This part of the data set records a search for the share of Cl replaced by Br that brings the electron affinity of InCl (single layer) to 2.297 eV, to within 0.007 eV, using calculations with HSE06@PBE in GPAW 26.7.0. The geometries come from an earlier relaxation with PBEsol and were kept as they were for the present calculations. Calculations in this data set can be run only at 0, 25, 75 and 100 %, and no intermediate settings are available.

The first run, at 25 %, gives 2.319 eV. This is too high, and a single run does not show which way to move, so a second run is made at 100 %, which gives 2.439 eV.

From a straight line through the previous two points, the target should lie at about 11 %. The run at 0 %, the closest setting available, returns 2.295 eV. The result falls within the tolerance around the target 2.297 eV, which ended the search after three runs.

The following table records each of the runs described above, kept in the order in which they were made.

| share replaced (%) | electron affinity (eV) |
|---|---|
| 25 | 2.319 |
| 100 | 2.439 |
| 0 | 2.295 |